### Searching crystals that contain silicon for a chosen effective hole mass

Which of 15 crystals that contain silicon has an effective hole mass of 0.66 mₑ, to within 0.10 mₑ? We calculate the effective hole mass for one candidate at a time, using r2SCAN in VASP.

From earlier calculations we already know the minimum direct gap of each candidate:

| candidate | structure | minimum direct gap (eV) |
|---|---|---|
| HfSi3PbO9 | P-6c2 | 4.242 |
| Ag2SiPbO4 | P-6m2 | 1.979 |
| SiGe3O8 | C2/m | 3.114 |
| Mg3ZnSi2Ge2N8 | P1 | 3.889 |
| Al2Ga2SiO8 | Cm | 4.152 |
| SrSi6N8 | Imm2 | 4.109 |
| HfSi2SnO8 | Cmmm | 3.647 |
| Ti3SiC4 | P-43m | 1.020 |
| SiSn3O8 | P2/m | 2.215 |
| Zn2SiSnSb4 | I-4 | 0.550 |
| SiGe3O8 | C2 | 4.476 |
| Si3GeSn2 | Imm2 | 0.815 |
| SiGe5N8 | F-43m | 2.473 |
| Hf2SiGeO8 | C2/m | 2.254 |
| Si7SnC8 | F-43m | 1.745 |

Earlier results for crystals that contain silicon show that those with a larger minimum direct gap mostly have a larger effective hole mass. We use this to guide our choice.

We start with SiGe3O8 (C2), whose effective hole mass comes out as 2.69 mₑ. The result is above the target, so the next candidate should have a smaller minimum direct gap. We choose Si7SnC8, with 1.745 eV, and get 0.61 mₑ. This is within the tolerance, so this crystal is the one we were looking for.